Locating the strain along [100] under uniaxial stress at which SnSiO4 (Cmmm) attains a target static permittivity

The aim is to find the strain along [100] under uniaxial stress at which the static permittivity of SnSiO4 (Cmmm) reaches 12.67, within 0.03. This is determined by a series of PBEsol calculations in VASP 6.6.1. Within this study, a crystal can be evaluated at -1.6, -0.8, 0, +0.8 and +1.6 % only.

The initial setting is 0 %. This gives 12.85. The result lies above the target. To establish which way to proceed, the calculation is repeated at −0.8 %, with the result 13.12.

Drawing a straight line through the two most recent points, one expects the target at roughly +0.53 %. The run at +0.8 %, the nearest available setting, gives 12.68. With this result inside the tolerance, the search is complete after three runs.

The runs described above are listed below in the order in which they were carried out.

```
strain (%)  static relative permittivity
0                                  12.85
−0.8                               13.12
0.8                                12.68
```